Which crystal has a minimum direct gap of 0.9 eV, within 0.1 eV? There are 15 crystals that contain tin to choose from. We calculate the minimum direct gap for one at a time, with LDA in CP2K. Earlier calculations give the mean nearest-neighbour distance of each candidate. They are listed below.

```
candidate  structure  mean nearest-neighbour distance (Å)
SiGeSn2       P2_1/m                               2.4693
Sn3SeS5         P3m1                               2.5764
MgZn2SnO4         Cm                               1.9935
SnBi4Te7       P-3m1                               3.0819
SnO2              C2                               1.9111
MgSnN2        Pna2_1                               2.0457
Si3Sn           Cmcm                               2.3765
ZrSnS4          P3m1                               2.5407
SnPbTe2       P4/nmm                               3.1305
Ge4SnTe5          Cm                               2.8306
Si7SnC8           Pm                               1.8777
Si14GeSn       P-4m2                               2.3506
Sn2SeS3           Cm                               2.5794
KSnAs         P6_3mc                               2.8584
SnSiO4          Cmmm                               1.8221
```

Earlier results for crystals that contain tin show that those with a larger mean nearest-neighbour distance mostly have a smaller minimum direct gap. We use this to choose the next candidate.

First we calculate Ge4SnTe5. This gives 0.3 eV. This is too low. So we pick a crystal with a smaller mean nearest-neighbour distance: ZrSnS4, with 2.5407 Å. It gives 1.4 eV. A linear estimate from the last two results gives a mean nearest-neighbour distance of about 2.6725 Å. Among the crystals left, Sn2SeS3 is nearest, at 2.5794 Å. There we get 1.0 eV. This is the crystal sought. We found it after three runs.